At which pressure does the band gap of CdPbS2 (P3m1) reach 1.18 eV, within 0.01 eV? We answer this with PBE calculations in CP2K. We can only run the calculations at 0, 0.5, 1, 1.5 and 2 GPa.

The search opens with a run at 2 GPa, which gives 1.09 eV. The value from the first run, made at the extreme setting, is too low. With only one direction left, we take 1.5 GPa next. The result is 1.11 eV. A linear estimate based on the last two runs gives -0.25 GPa. Next is 0 GPa, the closest available setting, with a result of 1.18 eV. The result matches the target within the tolerance, so we stop here.